In this example, the question is at which strain along [11-20] under uniaxial stress the band gap of Ga3InSe4 (P3m1) reaches 0.391 eV, within 0.010 eV. To answer it, we run calculations with PBE+D3 in CP2K. The structures used here were relaxed beforehand with a different method, PBE+D3(BJ). For this question, the allowed settings are -1.5, -0.75, 0, +0.75 and +1.5 %. A run at any other setting is not possible.

The first calculation, at 0 %, gives 0.508 eV. This value is above the target, and one point alone does not show the direction to move. A second run at +0.75 % gives 0.447 eV. A straight line through the last two runs reaches the target at about +1.44 %. The nearest available setting is +1.5 %, which gives 0.385 eV. That is within the tolerance of the target, so the search is finished.